What biaxial strain in the (0001) plane gives SiGe5Sn3C9 (P31m) the band gap we want?

The aim is to find the biaxial strain in the (0001) plane that gives SiGe5Sn3C9 (P31m) a band gap of 1.172 eV, within 0.010 eV. This is worked out with a series of calculations using PBEsol in GPAW 26.7.0. Only -2, -1, 0, +1 and +2 % are available as settings for the runs.

At 0 %, the first calculation comes out at 1.103 eV. The value is below the target, and it is not yet clear which way the setting should change. At +1 % the result is 1.167 eV. This meets the target of 1.172 eV within the tolerance, so no further runs are needed. In all, the search took two runs.